## The biaxial strain in the (100) plane required for a prescribed band gap in Na4CuPdF8 (P-1)

This search targets a band gap of 3.36 eV (within 0.01 eV) for Na4CuPdF8 (P-1) by varying the biaxial strain in the (100) plane. All runs use HSE06 in the unnamed plane-wave code. The geometries come from an earlier relaxation with r2SCAN, not from the method used for the properties. For this question I was limited to -1.6, -0.8, 0, +0.8 and +1.6 %.

The initial run at +0.8 % gives a value of 3.42 eV. The value lies above the target. With only one point I cannot tell the direction, so I try +1.6 % next and obtain 3.36 eV. This matches the target of 3.36 eV within the tolerance, so I stopped the search after two runs.